The biaxial strain in the (001) plane required for a given strain normal to the plane of HfNi2Si2 (I4/mmm)

This entry determines the biaxial strain in the (001) plane at which HfNi2Si2 (I4/mmm) attains a strain normal to the plane of -1.5 %, within a tolerance of 0.3 %. The calculations use PET-OMAD-S and were run in UPET. Only the settings -2.4, -1.2, +1.2 and +2.4 % are accessible to calculation.

Starting at -2.4 %, one obtains 2.8 %. At this stage the result is too high. It is known that a crystal that is stretched in a plane usually gets thinner across it, and the search therefore moves to +1.2 %, where the value is -1.5 %. The deviation from the target is within the tolerance, and the search ends here.